Transverse strain of ThTi2O6 (C2/c) as a function of strain along [010] under uniaxial stress

At which strain along [010] under uniaxial stress does the transverse strain of ThTi2O6 (C2/c) reach -0.35 %, within 0.04 %? PBEsol calculations in the unnamed plane-wave code are used to find out. Runs are restricted to -1, -0.5, +0.5 and +1 %, with no intermediate settings possible.

The search begins at -1 %, with a result of 0.36 %. The search moves to -0.5 %, because the value is too high and a crystal that is stretched in one direction usually shrinks across it. The result there is 0.18 %. The last two runs, joined by a straight line, point to about +0.97 %. At +1 %, the nearest setting available, the result is -0.35 %. This meets the target within the tolerance, which ends the search.